Question: which of 11 crystals that contain zirconium reaches a maximum zone-centre phonon frequency without LO shift of 232.46 cm⁻¹, to within 20.00 cm⁻¹? Candidates are run one after another with LDA in SIESTA.

The volume per atom of every candidate is already known from earlier calculations:

| candidate | structure | volume per atom (Å³) |
|---|---|---|
| Sr2ZrSnO6 | C2/m | 13.259 |
| ZrRu | CsCl type | 16.608 |
| ZrTiI2N2 | Pmm2 | 21.093 |
| ZrWS4 | P-6m2 | 18.640 |
| ZrWC2 | P4/mmm | 11.118 |
| Cs2ZrI5Br | I4mm | 37.143 |
| ZrHf3O8 | P-42m | 10.649 |
| ZrNbN2 | P-6m2 | 10.941 |
| Zr2SiGe | Pmmm | 17.864 |
| ZrTe2 | CdI2 type | 28.172 |
| ZrCoP | half-Heusler | 14.712 |

In earlier results for crystals that contain zirconium, the ones with a larger volume per atom have mostly had a lower maximum zone-centre phonon frequency without LO shift. We use this to pick the next candidate.

Starting with Zr2SiGe, we get 332.92 cm⁻¹. Too high. We move to a larger volume per atom and try ZrTiI2N2 (21.093 Å³), which gives 681.79 cm⁻¹. That went the wrong way: ZrTiI2N2 is further from the target, which shows that the volume per atom doesn't decide everything. We carry on. Since that is too high, we pick Cs2ZrI5Br, whose volume per atom is larger at 37.143 Å³. Its result is 227.07 cm⁻¹. This is the crystal the search was after, found after three runs.